Selecting a crystal from crystals that contain aluminium by its effective electron mass

An effective electron mass of 0.04 mₑ, within 0.01 mₑ, is the target. The 12 candidates are crystals that contain aluminium, and each is calculated individually with RPBE in VASP. The crystal structures had been relaxed with PBE before these calculations.

The table below lists the minimum direct gap for each candidate. The values come from earlier calculations.

| candidate | minimum direct gap (eV) |
|---|---|
| AlGaIn2O6 (R3) | 2.08 |
| YSc2Al2N5 (R3m) | 1.36 |
| AlGaS3 (R3c) | 1.61 |
| YAlIn2N4 (Cm) | 0.91 |
| Ba2TaAlO6 (Fm-3m) | 3.58 |
| AlGaInAs3 (Imm2) | 0.40 |
| AlIn2As2P (Imm2) | 0.47 |
| Al2Ga6P7N (Pm) | 0.83 |
| AlInCdO4 (R3m) | 1.18 |
| AlInO3 (R3c) | 2.41 |
| AlGaIn2S6 (R3) | 0.91 |
| ScAlIn2N4 (Cm) | 1.18 |

The choice of candidates rests on earlier results for crystals that contain aluminium. In these, the effective electron mass is mostly larger where the minimum direct gap is larger. Beginning with AlGaIn2O6, the calculated effective electron mass is 0.22 mₑ. The result is above the target. The next candidate, YSc2Al2N5, has a smaller minimum direct gap of 1.36 eV and gives 0.33 mₑ. The result for YSc2Al2N5 moved away from the target, against the rule of thumb. The minimum direct gap is therefore not all that counts. Since the result is too high, AlIn2As2P is chosen next for its smaller minimum direct gap of 0.47 eV. It yields 0.05 mₑ. This crystal is therefore the one that was sought.